Goal: find which of 16 crystals of space group P-1 has an effective hole mass of 2.065 mₑ, within 0.090 mₑ. We calculate the effective hole mass one candidate at a time with PBE in VASP 6.6.1. The band gaps of the candidates come from earlier calculations and are listed below.

```
candidate      band gap (eV)
Al2SiO5                 5.40
Sc2AlGaN4               1.03
Rb3AgAu2C6N6            3.23
ScAlBr2Cl4              2.07
HfSiGeSnO8              1.91
HfSiGePbO8              0.89
TaBi3O7                 2.51
ScAl2Ga2N5              2.14
Y2TaNbO8                2.39
Sc2Al3GaN6              1.35
ZnAl3GaCdO8             1.93
LaMnFeIr2As12           0.37
ScAlBr4Cl2              2.13
HfSi2SnO8               2.57
SiGeSn2O8               1.25
YSc4Al4InN10            1.00
```

Within crystals of space group P-1, earlier results show that a larger band gap mostly means a larger effective hole mass. The search relies on this rule for these crystals only.

First candidate: Al2SiO5. Its effective hole mass comes out at 2.551 mₑ. That is too high, so we move to a crystal with a smaller band gap: Rb3AgAu2C6N6, at 3.23 eV. It gives 2.117 mₑ. This crystal is the one the search looks for, so it stops here.